Among 9 crystals of space group P-4m2, we want one with a density of states near the Fermi level of 0.095 states/eV per atom, accepting a deviation of up to 0.009 states/eV per atom. The candidates are run one by one with PBEsol in SIESTA. The table below lists the volume per atom of each candidate, taken from earlier calculations.

```
candidate,volume per atom (Å³)
MoSiC2,11.77
TiTaC2,13.38
TiAlN2,11.32
VAlN2,10.94
HfSiGe2,24.54
GaSbP2,24.81
SiGe2Pb,26.39
Ca3Hf3Pb2C2,20.59
Sr3Zr3In2N2,21.99
```

For crystals of space group P-4m2, previous results suggest that the volume per atom and the density of states near the Fermi level tend to move in opposite directions: a larger volume per atom mostly means a lower density of states near the Fermi level. The search makes use of this.

We started with Ca3Hf3Pb2C2, which gives 0.521 states/eV per atom.

Too high. We therefore moved to a larger volume per atom and took SiGe2Pb, with 26.39 Å³. It yields 0.092 states/eV per atom.

This crystal meets the target within the tolerance, so no further candidates were needed after two runs.